### On the formation energy of crystals that contain cobalt and the search for a target value

Among 11 crystals that contain cobalt, we seek one with a formation energy of -0.243 eV/atom within 0.030 eV/atom. The formation energy is calculated for one candidate at a time with r2SCAN in VASP. The mean nearest-neighbour distance of each candidate, known from earlier calculations, is listed below.

| candidate | mean nearest-neighbour distance (Å) |
|---|---|
| Co2CuS4 (spinel) | 2.2415 |
| TaCoSi (half-Heusler) | 2.4220 |
| TiTaCo3Ru3 (P-4m2) | 2.6170 |
| Co2Pd2BiSbAs2 (Pmm2) | 2.5230 |
| NbCo2Ag (Pm-3m) | 2.5466 |
| Co4NiSi10 (Immm) | 2.2902 |
| TaVCo6 (P-6m2) | 2.4437 |
| Mn3GaCo4 (I4/mmm) | 2.4511 |
| Co2B (Fddd) | 2.1030 |
| CoAg (NiAs type) | 2.6896 |
| TiTaAl5Co (P4/mmm) | 2.6669 |

The choice of the next candidate is informed by earlier results for crystals that contain cobalt, in which the formation energy tends to be higher where the mean nearest-neighbour distance is larger.

The initial candidate, Co2CuS4, returns a formation energy of -0.534 eV/atom. This result is too low, so a crystal with a larger mean nearest-neighbour distance is chosen next: TaCoSi, with a mean nearest-neighbour distance of 2.4220 Å. It gives -0.622 eV/atom. The result for TaCoSi moved away from the target, contrary to the rule of thumb, indicating that the mean nearest-neighbour distance is not the only factor. The search continues. With the result too low, TiTaAl5Co is selected for its larger mean nearest-neighbour distance (2.6669 Å). Its calculated value is -0.243 eV/atom. Accordingly, this is the crystal in question, and the search ends here.